Which of 13 crystals of space group R-3m that contain oxygen has a mean nearest-neighbour distance of 3.062 Å, within 0.030 Å? The mean nearest-neighbour distance was calculated with PBE in VASP, one candidate at a time. For each candidate the mean atomic mass is already known. It is listed here.

```
candidate   mean atomic mass (u)
Li3FeNi3O8                  25.4
YMn2O4                      37.5
Ca2TeO                      55.9
NaBiO2                      66.0
Hf2CO                       96.2
Fe5NiO8                     33.3
Li3NbV3O8                   26.3
CaMgO2                      24.1
CaTi4O8                     27.7
Mg2GaIn3O8                  42.2
Zr4HfO10                    46.9
BeAg4O6                     48.8
Ba2TeO                     104.6
```

For crystals of space group R-3m that contain oxygen, previous calculations suggest a simple rule: where the mean atomic mass is higher, the mean nearest-neighbour distance is mostly larger. The next candidate is picked accordingly.

Starting with Fe5NiO8, the calculated mean nearest-neighbour distance is 1.961 Å.

The result lies below the target. We therefore moved to a higher mean atomic mass and tried Ba2TeO (104.6 u), which gives 3.068 Å.

This crystal is the one we were looking for, so the search stops here.